Here the question is at what biaxial strain in the (10-10) plane the mean nearest-neighbour distance of GaBSbP (P3m1) comes to 2.113 Å within 0.002 Å, and it is answered by LDA calculations run in Quantum ESPRESSO. Only the settings -1.6, -0.8, 0, +0.8 and +1.6 % were accessible in the calculations.

The first run, at 0 %, gives 2.131 Å. It is known that stretching a crystal usually moves its atoms apart. With the current value too high, −1.6 % is chosen next and yields 2.112 Å. This lies within the tolerance, so the search ends here.